Search over pressure for a chosen Fermi velocity of NbAu2 (P6/mmm)

For NbAu2 (P6/mmm), the pressure is varied until the Fermi velocity reaches 6.232 ×10⁵ m/s within 0.020 ×10⁵ m/s. Each run is a PBEsol calculation in the unnamed code. The data set covers 0, 4, 8 and 12 GPa and no intermediate settings.

Starting at 8 GPa gives a value of 6.503 ×10⁵ m/s. At this point the value is too high. To find out which way to go, a run at 4 GPa is added, and it gives 6.372 ×10⁵ m/s. The last two runs, joined by a straight line, point to about -0.3 GPa. The nearest setting available is 0 GPa, and it gives 6.230 ×10⁵ m/s. Since this lies within the tolerance of the target, no further runs are needed.